Among 14 crystals that contain oxygen, I looked for one with an elastic constant C11 of 364 GPa, give or take 10 GPa. Each candidate was calculated separately with SevenNet-0 in SevenNet 0.13.0. From earlier calculations we already know the formation energy of every candidate:

| candidate | formation energy (eV/atom) |
|---|---|
| MgHgO2 (R-3m) | -1.5143 |
| La2TiPbO6 (R-3) | -2.8458 |
| SiPbO4 (F-43m) | -1.5926 |
| LaSc2AlO6 (P-3m1) | -3.1120 |
| Sr2LiRuO6 (I4/m) | -1.9150 |
| MgZnO2 (P3m1) | -2.0725 |
| Ti2SiGeO8 (I-4) | -2.5027 |
| LaTiTeO2 (P4/mmm) | -1.8657 |
| Ti3SnPb2O9 (P-3m1) | -2.2900 |
| KBa4Sb3O (I4/mcm) | -1.3432 |
| LuAl3O6 (R3) | -3.1475 |
| AlInCu2O4 (P-3m1) | -1.5416 |
| Mg2ZrTiO6 (P4/mmm) | -2.4668 |
| Ag3AsO3 (R3c) | -0.5568 |

The earlier results for crystals that contain oxygen point to a trend: a higher formation energy mostly goes along with a lower elastic constant C11. That's what guides the choice here. Starting with LaTiTeO2, the calculated elastic constant C11 is 231 GPa. That's too low, so next is a crystal with a lower formation energy: La2TiPbO6, at -2.8458 eV/atom. It gives 194 GPa. La2TiPbO6 went in the opposite direction to what the formation energy suggested, so the formation energy is only a rough guide. Since the result is below the target, I picked a crystal with a lower formation energy, LuAl3O6 with -3.1475 eV/atom, and got 360 GPa. This one meets the target of 364 GPa, so the search ends here after three runs.